### Finding the biaxial strain in the (001) plane at which Ba2ScTaO6 (P4/mmm) attains a target maximum zone-centre phonon frequency without LO shift

The question here is at which biaxial strain in the (001) plane the maximum zone-centre phonon frequency without LO shift of Ba2ScTaO6 (P4/mmm) reaches 687 cm⁻¹, within 2 cm⁻¹. I answered it with PBE calculations in the unnamed code. I could run the calculations only at the following settings: -3.6, -2.4, -1.2 and 0 %.

My first calculation was made at 0 % and gave 719 cm⁻¹.

Since the first result, taken at the outermost setting, was too high, only one direction was left to explore. The next run used -2.4 % and returned 687 cm⁻¹. This is within the tolerance, so the search ended there after two runs.